This search looks among 12 crystals of four elements for one whose Debye temperature is 315.60 K within 20.00 K, calculating candidates one by one with PBE in CP2K 2026.2. The following table collects the mean atomic mass, which is known in advance for all candidates.

```
candidate,mean atomic mass (u)
Al2GaP2N (P3m1),33
CdHgTeS (P3m1),118
KSn2AsBr2 (P-6m2),85
LaTaGe2O8 (I-4m2),49
Mg2ZrGeO6 (R3),31
Zn2Ge2As3P (C2),66
Al3Ga2InP6 (P31m),43
LiTa2AgO6 (R32),57
Al4SbAs2P (I-42m),51
BaSrSO (R3m),68
SrLi3ScTe4 (P-43m),74
BaCa2Ti3O9 (Cmmm),34
```

For crystals of four elements, earlier results indicate that the Debye temperature is mostly lower where the mean atomic mass is higher, and the search made use of this.

For the first candidate, Al4SbAs2P, the calculation gives 381.65 K.

To bring the result down, we choose a crystal with a higher mean atomic mass, LiTa2AgO6 at 57 u, which gives 452.59 K.

The result for LiTa2AgO6 runs against the rule of thumb and away from the target, indicating that the mean atomic mass does not fully determine it. The search proceeds. Since the result lies above the target, we turn to a crystal with a higher mean atomic mass, namely SrLi3ScTe4 (74 u), which yields 138.28 K.

The straight line through the last two points reaches the target at a mean atomic mass near 64 u, and Zn2Ge2As3P, whose mean atomic mass of 66 u is closest among those left, yields 319.44 K.

This is the crystal that was sought, and the search ends here.